The pressure that brings Zr2Ti3N5 (C2/m) to the wanted lattice parameter c

At what pressure does Zr2Ti3N5 (C2/m) reach a lattice parameter c of 7.598 Å, to within 0.002 Å? I run r2SCAN calculations in VASP 6.6.1 to answer that. Keep in mind that the setup allows 0, 1.5, 3 and 4.5 GPa and nothing else.

The first result, at 3 GPa, is 7.585 Å. At this point the result is too low, and pressure usually shortens the lattice parameters. That points to 0 GPa, and the run there gives 7.613 Å. Drawing a straight line through the last two results, I expect the target near 1.6 GPa. I run the nearest available setting, 1.5 GPa, and get 7.599 Å. That result is close enough to 7.598 Å, and the search ends after three runs.